Which of 10 crystals that contain carbon has a density of 10.20 g/cm³, within 0.30 g/cm³? This was determined by calculating the density of one candidate at a time in VASP 6.6.1 with PBE.

The mean atomic mass is already known for every candidate and is listed below.

| candidate | structure | mean atomic mass (u) |
|---|---|---|
| YTl2OsC6N6 | Fm-3m | 52.75 |
| Ti3C | Fm-3m | 38.90 |
| Ru2C | P-3m1 | 71.38 |
| ZrC2 | Cmcm | 38.42 |
| HfMoC2 | P4/mmm | 74.62 |
| ZrC4 | I4/m | 27.85 |
| Y2MgC2 | R-3m | 45.23 |
| BC5 | F-43m | 11.81 |
| Sn4C | I-43m | 97.37 |
| CdC3 | P4/mmm | 37.11 |

Previous results on crystals that contain carbon were used as a guide. For these, a higher mean atomic mass has mostly been accompanied by a higher density.

A first calculation for HfMoC2 yields 10.89 g/cm³. The value is too high. A candidate with a lower mean atomic mass, Ru2C at 71.38 u, was calculated next and yields 10.34 g/cm³. This is therefore the crystal that was being looked for, with the target of 10.20 g/cm³ met within tolerance.